The task is to find which of 14 crystals of three elements has an effective hole mass of 0.91 mₑ, to within 0.03 mₑ. The effective hole mass is calculated for one candidate at a time with WC in FLEUR MaX-R8.1. Relaxed structures from r2SCAN served as the starting point for these calculations.

Previous calculations provide the minimum direct gap for each candidate, as follows.

| candidate | minimum direct gap (eV) |
|---|---|
| Ca2AuP (Heusler) | 0.367 |
| MgAl2C2 (P-3m1) | 2.931 |
| ScAlO3 (R-3c) | 3.988 |
| TiNiSn (half-Heusler) | 1.200 |
| SrCaS2 (P4/mmm) | 2.305 |
| TaIrSn (half-Heusler) | 1.523 |
| Sr2CaTe3 (P-3m1) | 2.447 |
| HfInAu (half-Heusler) | 0.743 |
| Ge6Te5Se (Cm) | 0.674 |
| TaIrGe (half-Heusler) | 1.601 |
| Cd5HgS6 (P3m1) | 0.539 |
| TaIrSi (half-Heusler) | 1.369 |
| CaZnO2 (P-4m2) | 1.824 |
| LuYO3 (R-3c) | 2.991 |

In crystals of three elements, earlier calculations show the effective hole mass tending to be larger when the minimum direct gap is larger. Candidates are chosen with this in mind. Starting with LuYO3, the effective hole mass comes out at 0.84 mₑ. Next comes ScAlO3, chosen for its larger minimum direct gap of 3.988 eV because the last result was too low, and it yields 0.90 mₑ. This is the crystal sought, and the search ends after two runs.